The electron affinity of films with (001) faces: a search for a target value

We search among 15 films with (001) faces for one whose electron affinity equals 4.06 eV to within 0.20 eV. Each candidate is calculated in turn, using LDA in Quantum ESPRESSO. Before these calculations, the crystal structures had been relaxed with a different method, namely PBE.

Each candidate's band gap is available from earlier calculations, and the table that follows sets these values side by side.

```
candidate      crystal structure                     film  band gap (eV)
KF(001)                        –   14 Å, K at the surface           5.30
PbTe(001)              rock salt                   19.7 Å           0.97
PdTe2(001)                  Pa-3                    6.6 Å           0.18
SiO2(001)               P4_12_12                    8.9 Å           3.48
YN(001)                rock salt                    4.9 Å           0.55
K3Ag2F5(001)                   –  14 Å, Ag at the surface           1.49
GeO2(001)               P4_32_12                    9.1 Å           1.80
ScAlO3(001)                 C2/m                   12.8 Å           3.75
CO2(001)                P4_12_12                    8.5 Å           5.52
Si4Ge(001)                  C2/m          8.3 Å, H-capped           1.41
ZrO2(001)                      –   14 Å, O at the surface           3.02
Zr5Se2O8(001)                  –  14 Å, Se at the surface           1.60
Rb2K3F5(001)                   –  14 Å, Rb at the surface           4.94
Li2CO3(001)                 C2/c                    8.7 Å           5.05
Ta3N5(001)                  Cmcm                    5.2 Å           0.75
```

Earlier results for films with (001) faces show that those with a larger band gap mostly have a smaller electron affinity. This trend guides the choice of which candidate to try next.

1. The first candidate is Si4Ge(001), and its electron affinity comes out as 3.76 eV.
2. That result is too low, so a crystal with a smaller band gap comes next: PbTe(001), whose band gap is 0.97 eV. It gives 4.01 eV.

Because this result meets the target of 4.06 eV within the tolerance, this crystal is the one the search was after.